Among 9 crystals of three elements, one is sought whose maximum zone-centre phonon frequency without LO shift is 498.81 cm⁻¹, within 30.00 cm⁻¹. Each candidate is calculated in turn, using PBEsol+D3 in SIESTA 5.4.2.

Earlier calculations give the volume per atom for every candidate. They are listed below.

```
candidate         volume per atom (Å³)
Cs2SnI6 (Fm-3m)                 40.850
Ba2GeO4 (I4/mmm)                14.669
Ga2SeS (R3m)                    22.515
Zn3Te2S (I-4m2)                 24.004
Al2SeS (P6_3mc)                 22.729
Cd2PbS3 (I-4m2)                 27.049
InCuSe2 (P-4m2)                 24.002
BaSrO4 (Cmmm)                   14.891
Si2PbC3 (P3m1)                  12.800
```

Earlier work on crystals of three elements gives a rule. A larger volume per atom mostly means a lower maximum zone-centre phonon frequency without LO shift. The search follows this rule. The search starts with Cd2PbS3. It gives 292.90 cm⁻¹. This falls short of the target. The next crystal, Al2SeS, has a smaller volume per atom of 22.729 Å³. Its result is 490.85 cm⁻¹. This is the crystal that was looked for. The search ends here.